The aim is to identify which of 13 crystals that contain yttrium has a band gap of 3.87 eV within 0.20 eV. Candidates are calculated one after another with HSE06 in the unnamed code.

The following table lists the volume per atom of every candidate, as known from earlier calculations.

```
candidate           volume per atom (Å³)
YAlCO (P6_3mc)                     13.29
YN (rock salt)                     14.54
Y2ScCu3O6 (C2/m)                   14.44
Y3Zn2Au (P4/mmm)                   23.06
Y3InO (Pm-3m)                      21.65
Y2C (R-3m)                         23.06
YInCu2 (Heusler)                   18.31
Y3MgO (Pm-3m)                      22.57
Y4Cu4Se3SO4 (I4mm)                 16.18
GdYSc2O6 (Pmn2_1)                  12.35
YScAsTe (Cm)                       24.73
Y2Cu2SeSO2 (Imma)                  15.88
Y3Si5N9O (Pbcm)                    11.84
```

In earlier results for crystals that contain yttrium, the band gap is mostly smaller when the volume per atom is larger. The selection of candidates is based on this.

The calculation of YAlCO is carried out first and gives 2.23 eV. The last result falls short of the target. A candidate with a smaller volume per atom is therefore calculated: Y3Si5N9O (11.84 Å³), which yields 3.84 eV. The search ends here, since this crystal reaches the target of 3.87 eV within the tolerance after two runs.